**How the strain along [010] under uniaxial stress controls the mean nearest-neighbour distance of SrSn2PbO6 (Amm2)**

Using PBE in VASP, we look for the strain along [010] under uniaxial stress that brings the mean nearest-neighbour distance of SrSn2PbO6 (Amm2) to 2.1814 Å, within 0.0006 Å. We're limited here, because the only settings available for a run are -1.5, 0, +1.5 and +3 %.

Beginning at 0 %, the result is 2.1785 Å.

What we have so far is too low. Physics helps here: stretching a crystal usually moves its atoms apart. Following that, the next setting is +1.5 %, and it gives 2.1814 Å. That is close enough, and with two runs made the search is finished.